Using Quantum ESPRESSO with PBEsol, we search for the biaxial strain in the (0001) plane at which the strain normal to the plane of GaBPN (P3m1) equals 0.69 %, allowing 0.07 %. Runs can be performed at -3, -1.5, +1.5 and +3 %, but not at any intermediate setting.

At +1.5 %, the first result is -0.32 %. The result so far is too low. Since a crystal that is stretched in a plane usually gets thinner across it, we move to -3 %, which gives 0.73 %. This is within the tolerance, so the search ends here after two runs.